With PBEsol in GPAW, 8 crystals that contain zirconium are calculated one at a time until a formation energy within 0.080 eV/atom of -0.750 eV/atom is found.

Earlier calculations give the following values of mean nearest-neighbour distance for the candidates.

```
candidate,structure,mean nearest-neighbour distance (Å)
Zr3HfSi8,Amm2,2.565
CaZrO3,I4/mcm,2.145
ZrHfGe2O6,P4/mmm,2.206
Zr3Co3SiGe2,P-62m,2.515
BaSrZrPbO6,F-43m,2.248
SrZrTiSnO6,F-43m,2.137
ZrNbN2,P4/mmm,2.227
Zr10AlSnPb6,P-31m,2.897
```

The choice is guided by earlier results for crystals that contain zirconium: in most of them, a larger mean nearest-neighbour distance is accompanied by a higher formation energy. The search starts with ZrHfGe2O6, which gives -2.122 eV/atom. Too low. Moving to a larger mean nearest-neighbour distance, the search takes Zr3Co3SiGe2, whose mean nearest-neighbour distance is 2.515 Å, and obtains -0.797 eV/atom. The crystal sought has thus been found, and the search is complete.